We wanted to find the biaxial strain in the (001) plane at which GaP (zinc blende) had a volume per atom of 20.028 Å³, give or take 0.050 Å³. For that we ran PBEsol in ABINIT. Only the settings -3, -2, -1 and 0 % are admissible for the calculations.

We opened with a run at 0 %. It returned 20.157 Å³. Since stretching a crystal usually gives it more volume, and our value was too high, we went to -1 % next. It came out at 19.931 Å³. No available setting gave a result within the tolerance of the target. The two neighbours -1 % and 0 % straddled 20.028 Å³, and -1 % was the closer of them, with 19.931 Å³. A straight line through both results crossed the target near -0.6 %.